## Tuning the ionisation energy of MgO (P6_3/mmc) by thickness of a film with (11-20) faces

This exercise finds the thickness of a film with (11-20) faces giving MgO (P6_3/mmc) an ionisation energy of 5.346 eV, within 0.010 eV. All runs are PBE calculations in VASP. The choice of settings is limited to 3.5, 5.3, 7 and 8.8 Å.

The search begins at 8.8 Å, with a result of 5.277 eV.

The first result, taken at an end of the range, was too low. This leaves only one direction open. Running with 5.3 Å gives 5.339 eV. This falls within the tolerance. The search is complete after two runs.